Finding the biaxial strain in the (100) plane that gives AgInTe2 (I-42d) a set mean nearest-neighbour distance

The question is which biaxial strain in the (100) plane brings the mean nearest-neighbour distance of AgInTe2 (I-42d) to 2.7534 Å, within 0.0006 Å. Each run uses PBEsol in the unnamed code. Available settings for runs: -2.4, -1.6, -0.8 and 0 %, and none in between.

Starting at -2.4 % gives 2.7492 Å. Because stretching a crystal usually moves its atoms apart, a value that is too low points to -1.6 %. That setting gives 2.7533 Å. That meets the target of 2.7534 Å within tolerance. The search stops here, after two runs.